The search covers 11 crystals that contain hafnium. Its aim is a band gap of 1.491 eV, within 0.100 eV. Each step is one calculation with PBE in VASP 6.6.1.

The following table shows the mean nearest-neighbour distance for each candidate. The values come from earlier calculations.

```
candidate,mean nearest-neighbour distance (Å)
HfAl2GeO6 (P4/mmm),1.980
HfGeO3 (cubic perovskite),2.217
HfW2 (cubic Laves),2.848
Sr2HfTiO6 (C2/m),2.109
HfTa3Si8 (Amm2),2.536
Hf2AlGa (Cmmm),2.959
Hf4P3C (Pmmm),2.480
Zr2HfTiO8 (P-4m2),2.032
ZrHfTi2Mo2N6 (Pm),2.118
Hf2TiGeO8 (P-4m2),1.969
Lu2Hf2O7 (Fd-3m),2.115
```

Earlier results for crystals that contain hafnium show a trend. Those with a larger mean nearest-neighbour distance mostly have a smaller band gap. This guides the choice of candidate. First, HfTa3Si8 is calculated. It gives 0.000 eV. The result falls short. Next comes Sr2HfTiO6, with a smaller mean nearest-neighbour distance of 2.109 Å. The calculation gives 2.633 eV. The linear estimate from the last two results is a mean nearest-neighbour distance of roughly 2.294 Å. HfGeO3, with 2.217 Å, is the closest of those left, and its result is 1.440 eV. This result meets the target of 1.491 eV. The search ends with this crystal.